# Which of the films that contain sulfur has the wanted work function

We search 10 films that contain sulfur for a work function of 2.5 eV, allowing 0.1 eV. The candidates are calculated one after another with PBEsol, using GPAW. From earlier calculations we know the mean nearest-neighbour distance of each candidate. These values are collected below.

```
candidate        crystal structure    film  mean nearest-neighbour distance (Å)
ScCu2PS2(100)               I4/mmm   7.3 Å                               2.3115
Ba2Li2CS(11-20)              P-6m2   4.1 Å                               2.4285
TiMo2S4(010)                  C2/m   4.7 Å                               2.3308
NbS2(110)                   rutile   8.5 Å                               2.3551
Ni3S2(0001)                    R32   9.3 Å                               2.1927
YTi2S4I(101)                P4/mmm  12.4 Å                               2.4018
YS(001)                  rock salt  10.9 Å                               2.6921
NaCrS2(11-20)                P-3m1   5.3 Å                               2.3572
KCrS2(11-20)                  R-3m   3.6 Å                               2.4914
ReMoTe2S2(110)                Imm2   5.0 Å                               2.4500
```

The choice is guided by earlier results for films that contain sulfur, in which a larger mean nearest-neighbour distance mostly comes with a smaller work function.

The search starts with TiMo2S4(010), which gives 4.7 eV. The result is above the target. We therefore turn to a crystal with a larger mean nearest-neighbour distance, namely KCrS2(11-20) (2.4914 Å), and obtain 3.3 eV. This is too high, so the next candidate should have a larger mean nearest-neighbour distance: YS(001), with 2.6921 Å. It gives 2.5 eV. No further crystals need to be checked, since this one is within the tolerance of the target.